Search for the share of Ni replaced by Ru at which Ni (fcc) reaches a given density of states near the Fermi level

At which share of Ni replaced by Ru does the density of states near the Fermi level of Ni (fcc) reach 1.439 states/eV per atom, within 0.020 states/eV per atom? Calculations with PBE in CP2K answer this. All calculations use structures relaxed earlier with PBEsol. The available settings are 0, 50, 75 and 100 %. Runs at other settings are not possible.

At 100 %, the first calculation gives 1.060 states/eV per atom. The first run was made at an end of the range, and its value falls short of the target. This leaves settings on one side only, and 75 %, run next, gives 1.323 states/eV per atom. The last step went the right way but not far enough, so the next run is at 0 %, further on. It gives 1.434 states/eV per atom. With this result inside the tolerance, the search for 1.439 states/eV per atom is complete.

The table below lists all runs described above, in the order in which they were made.

```
share replaced (%)  DOS within 0.4 eV of the Fermi level (states/eV per atom)
100                                                                     1.060
75                                                                      1.323
0                                                                       1.434
```